# Selection among crystals of space group P4/mmm that contain oxygen by effective electron mass

This entry searches 14 crystals of space group P4/mmm that contain oxygen for an effective electron mass of 0.205 mₑ. A deviation of 0.020 mₑ is accepted. Each candidate is calculated in turn with LDA in Quantum ESPRESSO. Each candidate has a band gap from earlier calculations. These values are collected in the table.

| candidate | band gap (eV) |
|---|---|
| NaTaSO2 | 1.3 |
| KLaHf2O6 | 3.5 |
| BaSrZr2O6 | 3.2 |
| Ca2ZrHfO6 | 3.4 |
| Ca2TiSnO6 | 1.8 |
| Zr3HfO8 | 3.4 |
| SrCaSn2O6 | 1.8 |
| Ba2HfPbO6 | 0.6 |
| LiGaO2 | 1.5 |
| ZrGe2SnO6 | 1.6 |
| SrCaZr2O6 | 3.3 |
| La2ScAlO6 | 2.9 |
| La2GaInO6 | 1.6 |
| La2ScGaO6 | 2.8 |

The choice of candidate follows a rule for crystals of space group P4/mmm that contain oxygen. In earlier results, a larger band gap mostly came with a larger effective electron mass.

The search starts with La2GaInO6. The result is 0.610 mₑ. The target is lower. Hence Ba2HfPbO6 is tried, whose band gap is smaller at 0.6 eV. Its value is 0.205 mₑ. With this result the search is complete after two runs. This crystal is the answer.